### The mean nearest-neighbour distance of CuAgAu3Sn3 (P3m1) as a function of biaxial strain in the (10-10) plane, and where it hits the target

We look for the biaxial strain in the (10-10) plane that brings the mean nearest-neighbour distance of CuAgAu3Sn3 (P3m1) to 2.678 Å, within 0.003 Å, calculating each setting with PBEsol in VASP. Only the settings -3, -1.5, 0, +1.5 and +3 % are available, so the search is limited to these values.

We start at 0 % and get 2.699 Å. Our value is too high, and stretching a crystal usually moves its atoms apart. The search therefore moves to -1.5 %, where we get 2.679 Å. The value lies within the tolerance of the target, so no further runs are needed.